This section looks for a mean nearest-neighbour distance of 2.0262 Å, within 0.0300 Å, among 10 crystals that contain hafnium. We compute the mean nearest-neighbour distance of each candidate separately, with r2SCAN in the unnamed code.

The mean atomic mass of each candidate is already known. The table lists it.

```
candidate           mean atomic mass (u)
Zr3HfSi8 (Cm)                      56.40
HfMo2N (Cmmm)                      96.10
HfGe2N4 (I-42d)                    54.25
Zr2HfTiO8 (P2/m)                   44.73
Zr2HfTiO8 (Immm)                   44.73
Hf2Si2PI (P4mm)                    95.17
Zr2HfTiO8 (I-4)                    44.73
HfTaN2 (P-6m2)                     96.86
Hf2InPt2Sb (I-42d)                163.95
HfTi2WSi4 (Pmm2)                   71.30
```

Earlier work on crystals that contain hafnium shows a trend. A higher mean atomic mass mostly comes with a larger mean nearest-neighbour distance. The next candidate is chosen with this in mind.

Zr3HfSi8 is calculated first. It gives 2.5636 Å. This lies above the target. We therefore try Zr2HfTiO8 (P2/m), whose mean atomic mass is lower, at 44.73 u. Its result is 2.0372 Å. The crystal matches the target within the tolerance. The search ends.